**Finding the pressure that gives TiO2 (I4_1/amd) the wanted mean nearest-neighbour distance**

At what pressure does TiO2 (I4_1/amd) reach a mean nearest-neighbour distance of 1.931 Å, within 0.001 Å? To find out, I run calculations with SevenNet-l3i5+D3(BJ) in SevenNet 0.13.0. The calculations can be set up at 0, 3, 6, 9 and 12 GPa, and at no other settings.

I start at 0 GPa, which gives 1.939 Å. The value so far is too high. Since pressure usually brings the atoms closer together, the next run moves to 6 GPa, which gives 1.923 Å. The straight line through the two latest points crosses the target at roughly 3.0 GPa. At 3 GPa, the nearest setting, the value is 1.931 Å. The result is within the tolerance, so no further runs are needed. The search took three runs in total.